# A screen of crystals of space group Cc for a target Debye temperature

Using MACE-MPA-0 in MACE, we went through 12 crystals of space group Cc one candidate at a time, looking for one with a Debye temperature of 340.94 K, within 10.00 K. The mean nearest-neighbour distance of each candidate is known from earlier calculations and is listed below.

\begin{tabular}{lr}
\hline
candidate & mean nearest-neighbour distance (Å) \\
\hline
SrGa2O4 & 1.948 \\
BaGa2O4 & 1.983 \\
Al2Ga2CO4 & 1.831 \\
AlGa2As3 & 2.479 \\
NbSbO5 & 1.936 \\
Nb2AsP & 2.549 \\
CuAgAsS3 & 2.319 \\
HfSiN2O & 1.732 \\
GeSe4C & 2.124 \\
AlInO3 & 1.840 \\
Li2HgSiTeSe3 & 2.447 \\
FeCoB2 & 1.955 \\
\hline
\end{tabular}

For crystals of space group Cc, earlier results indicate that the Debye temperature is mostly lower where the mean nearest-neighbour distance is larger. We rely on this when choosing candidates.

For HfSiN2O, the first candidate, we obtain 415.13 K.

Since the value is too high, the next candidate should have a larger mean nearest-neighbour distance. We chose AlInO3, with 1.840 Å, and found 410.27 K.

This is too high, so we turn to a crystal with a larger mean nearest-neighbour distance: SrGa2O4, whose mean nearest-neighbour distance is 1.948 Å. It gives 375.78 K.

The last two results, joined by a straight line, suggest a mean nearest-neighbour distance of about 2.057 Å. Among the remaining crystals, GeSe4C with 2.124 Å is closest. Its result is 143.03 K.

Following a straight line through the previous two results, the target lies at a mean nearest-neighbour distance of about 1.974 Å. We therefore take BaGa2O4, whose mean nearest-neighbour distance of 1.983 Å is closest among the rest, and obtain 338.73 K.

This is within the tolerance of the target value, so this crystal is the one we were looking for, found after five runs.